Dependence of the mean nearest-neighbour distance of TaNbW2Se8 (Pmm2) on biaxial strain in the (010) plane

This search addresses the biaxial strain in the (010) plane at which TaNbW2Se8 (Pmm2) attains a mean nearest-neighbour distance of 2.5805 Å (tolerance 0.0010 Å), using VASP 6.6.1 at the rev-vdW-DF2 level. The search was confined to the discrete settings -1.6, -0.8, 0, +0.8 and +1.6 %.

A value of 2.5722 Å results from the initial calculation at 0 %. The current value was too low. Given that stretching a crystal usually moves its atoms apart, a run at +0.8 % was carried out, and 2.5772 Å was found.

The target is estimated at roughly +1.33 % by a straight line through the last two points. The calculation is performed at the nearest available setting, +1.6 %, giving 2.5825 Å. No setting meets the tolerance. The neighbouring settings +0.8 % and +1.6 % give results either side of the target of 2.5805 Å, but neither lies close enough. The nearer is +1.6 %, with 2.5825 Å, and a straight line between the two results reaches 2.5805 Å at about +1.30 %.

Every run is reported in the table below in the order in which it was made.

```
strain (%),mean nearest-neighbour distance (Å)
0,2.5722
0.8,2.5772
1.6,2.5825
```